### Adjusting the biaxial strain in the (11-20) plane to reach a target minimum direct gap in YAgO2 (P6_3/mmc)

For YAgO2 (P6_3/mmc), the aim was to find the biaxial strain in the (11-20) plane at which the minimum direct gap reaches 2.969 eV, to within 0.005 eV. The calculations were made with LDA in GPAW 26.7.0. The crystal structures had been relaxed beforehand with PBEsol. As it stands, we can compute results at -1.5, -1, -0.5 and 0 % and at no other settings.

The first run, at 0 %, gave 2.874 eV. -0.5 % was tried next, because the first run, made at the end of the range of settings, gave a value that was too low and left candidates on one side only. It gave 2.908 eV. On a straight line through the two latest runs, the target falls at about -1.40 %. The run at -1.5 %, the closest available, gave 2.972 eV. As this is within the tolerance, no further runs were needed. The search took three runs in total.